The aim here is to find the share of O replaced by N at which SiO2 (Ima2) has a gap between filled and empty levels of 4.669 eV, to within 0.900 eV. The runs were done with HSE06@PBE in GPAW. The geometries used here come from an earlier relaxation with PBEsol, not with the method that produced the tabulated values. Calculations are available only at the following settings: 0, 4.17, 6.25 and 12.5 %.

The search begins at 0 %, which gives 7.456 eV. The first run sat at one end of the available settings and its value came out too high. That leaves only the settings on one side, so the next run uses 4.17 %, which gives 2.807 eV. The search ends without a match. Settings 0 % and 4.17 % sit next to each other and bracket the target of 4.669 eV, yet both miss it by more than the tolerance. Of the two, 4.17 % comes closest at 2.807 eV, and linear interpolation puts the target at roughly 2.5 %.